Which thickness of a film with (110) faces gives AlAs (zinc blende) a minimum direct gap of 2.11 eV, to within 0.04 eV? HSE06@PBE runs in GPAW 26.7.0 settle this. The crystal structures were relaxed beforehand with PBEsol. Only the settings 6, 10, 14.1 and 18.1 Å are available for runs.

Starting at 18.1 Å, the result is 2.20 eV.

An extreme setting was tried first, and its value is too high. The search therefore moves to the remaining side, starting with 10 Å, which yields 1.95 eV.

The runs at 10 Å and 18.1 Å bracket the target. A run at 14.1 Å, between them, gives 2.09 eV.

The target 2.11 eV is met within the tolerance, and the search ends.

Every run made so far is collected below, earliest first.

```
thickness (Å)	minimum direct gap (eV)
18.1	2.20
10	1.95
14.1	2.09
```